## Finding the strain along [0001] under uniaxial stress at which CsGa7 (R-3m) reaches a chosen mean nearest-neighbour distance

The aim here is to find the strain along [0001] under uniaxial stress at which the mean nearest-neighbour distance of CsGa7 (R-3m) reaches 2.7137 Å, within 0.0010 Å. This is done with calculations using r2SCAN in VASP 6.6.1. Calculations can only be carried out at the following settings: -1, 0, +1 and +2 %.

Starting at +1 %, the calculated value is 2.7328 Å. The current result is too high. From physics it is known that stretching a crystal usually moves its atoms apart. Following this, the next run used -1 % and gave 2.7133 Å. This meets the target of 2.7137 Å within the tolerance, and the search ends. If the runs are interpolated, the setting for exactly 2.7137 Å comes out as about -0.96 %.